The density of Se (P3_121) was calculated with CP2K at the revPBE+D3(BJ) level for several values of the biaxial strain in the (0001) plane, until a value of 5.50 g/cm³ was reached within 0.02 g/cm³. Runs can be performed only at the settings -2.4, -1.2, 0, +1.2 and +2.4 %, and no intermediate values are accessible.

The search was started at −2.4 %, where 5.88 g/cm³ was found. The value obtained so far was too high. Since stretching a crystal usually lowers its density, the search moved to −1.2 %, which gave 5.77 g/cm³. A linear estimate from the previous two runs suggests +1.7 %. Accordingly, +1.2 % was chosen as the nearest available setting, yielding 5.58 g/cm³. The target is reached at about +2.2 % according to a straight line through the last two results. At +2.4 %, the closest available setting, 5.49 g/cm³ was found. The target of 5.50 g/cm³ is thus met within the tolerance, and the search was concluded after four runs.